At what share of Se replaced by S is the maximum zone-centre vibration frequency of BeSe (zinc blende) 610 cm⁻¹, to within 3 cm⁻¹? We find out with r2SCAN calculations in the unnamed plane-wave code. Runs are possible only at 0, 25, 50, 75 and 100 %.

The first run, at 100 %, gives 664 cm⁻¹. The first run uses the setting at one end of the range and gives a value that is too high. Only settings on one side remain, so 75 % comes next. It gives 662 cm⁻¹. The last step helped but did not go far enough. We push on to 50 %, which gives 647 cm⁻¹. The change points the right way but falls short. We continue to 25 % and get 627 cm⁻¹. A straight line through the last two runs reaches the target near 4 %. The nearest available setting is 0 %, which gives 611 cm⁻¹. The value falls within the tolerance. No further run is needed.